**Exercise: choosing from crystals that contain molybdenum by phonon-limited resistivity at 300 K**

The exercise asked which of 11 crystals that contain molybdenum had a phonon-limited resistivity at 300 K of 4.48 μΩ cm, within 1.00 μΩ cm. The phonon-limited resistivity at 300 K was calculated with r2SCAN in the unnamed plane-wave code, one candidate at a time. Each candidate's Fermi velocity had been calculated earlier. The values were as follows.

| candidate | mean Fermi velocity (×10⁵ m/s) |
|---|---|
| Ti2NiMo (P4/mmm) | 3.153 |
| NbWMo (I4mm) | 8.179 |
| Mo2GeC (P-6m2) | 4.629 |
| TaMo2 (P-3m1) | 7.355 |
| TaMo3 (Fm-3m) | 7.221 |
| NbVMo2 (F-43m) | 6.246 |
| Ti2RuMo (P4/mmm) | 4.976 |
| NbMo3 (Fm-3m) | 7.091 |
| TiTaMo2 (P4mm) | 4.478 |
| NiPtMo2 (Pmm2) | 3.544 |
| VMoC2 (P-3m1) | 3.018 |

For crystals that contain molybdenum, earlier results indicated that a higher Fermi velocity mostly went with a lower phonon-limited resistivity at 300 K. We used this to choose among the candidates.

For the first candidate, Ti2NiMo, the calculation gave 29.89 μΩ cm.

Being too high, the result led to the choice of NbVMo2, a crystal with a higher Fermi velocity of 6.246 ×10⁵ m/s, which yielded 6.50 μΩ cm.

Drawing a straight line through the last two results, we estimated that the target lay at a Fermi velocity of about 6.513 ×10⁵ m/s. The closest remaining candidate was NbMo3 (7.091 ×10⁵ m/s), which gave 5.83 μΩ cm.

Since the last result was too high, a candidate with a higher Fermi velocity was taken. For TaMo3 (7.221 ×10⁵ m/s), 5.84 μΩ cm was obtained.

The result for TaMo3 moved away from the target, against the rule of thumb, so Fermi velocity was not all that counted. The search went on. Being too high, the result led to the choice of TaMo2, a crystal with a higher Fermi velocity of 7.355 ×10⁵ m/s, which yielded 4.81 μΩ cm.

The value was close enough to 4.48 μΩ cm, and the search stopped with this crystal.